### Which of the crystals of space group P3m1 has the wanted volume per atom

Which of 16 crystals of space group P3m1 has a volume per atom of 19.339 Å³, within 0.800 Å³? We calculate the volume per atom with MS2 in VASP 6.6.1, one candidate at a time.

For every candidate, we already know the mean atomic mass, listed here:

| candidate | mean atomic mass (u) |
|---|---|
| ZrWMo4N6 | 61.9 |
| YAlO3 | 32.8 |
| ScAlP2 | 33.5 |
| Ti2MoCN2 | 38.6 |
| AlBP2 | 24.9 |
| SiGe5Sn2 | 78.6 |
| Mg2HgPbSe4 | 96.5 |
| ScInN2 | 46.9 |
| HfTaNbN3 | 82.4 |
| ScAl2N3 | 23.5 |
| Si3Sn4C | 71.4 |
| BaTiSe3 | 84.4 |
| YAl2N3 | 30.8 |
| Lu2YSc3O9 | 47.8 |
| HgPb5Te3S3 | 143.0 |
| Si3Ge4C | 48.3 |

The choice follows a trend from earlier results for crystals of space group P3m1: those with a higher mean atomic mass mostly have a larger volume per atom.

The search starts with ScAl2N3, whose volume per atom comes out as 11.755 Å³. Since the value is too low, we choose Si3Ge4C, with a higher mean atomic mass of 48.3 u. The calculation gives 18.957 Å³. This crystal is therefore the one the search looks for.